## Which of the crystals that contain aluminium has the wanted band gap

The task was to find a crystal with a band gap of 1.058 eV, within 0.040 eV, among 10 crystals that contain aluminium. Calculations used PBEsol in GPAW, one crystal after another.

We started from earlier results. The table gives the formation energy for each candidate.

```
candidate    structure  formation energy (eV/atom)
Al4GaIn3            Pm                       0.106
AlHg2Pd             Pm                      −0.233
AlGa2InSb4      P222_1                       0.014
Al2SbAs           Ima2                      −0.244
AlInCu2O4         P2/m                      −1.560
Al6SbAs5          P3m1                      −0.360
NbAl12            Im-3                      −0.077
ScAlGaInSe6         R3                      −0.821
MgZrAlRu         F-43m                      −0.273
ZnAl2Te2Se2         C2                      −0.580
```

Earlier results for crystals that contain aluminium showed a pattern. Those with a higher formation energy mostly had a smaller band gap. This guided the choice. The search began with Al6SbAs5, which gave 0.508 eV. Below the target. A crystal with a lower formation energy was needed. We took ScAlGaInSe6 (−0.821 eV/atom), which gave 0.767 eV. This was too low. We picked AlInCu2O4, with a lower formation energy of −1.560 eV/atom. The result was 1.062 eV. This was the one. It met the target of 1.058 eV, and the search ended after three runs.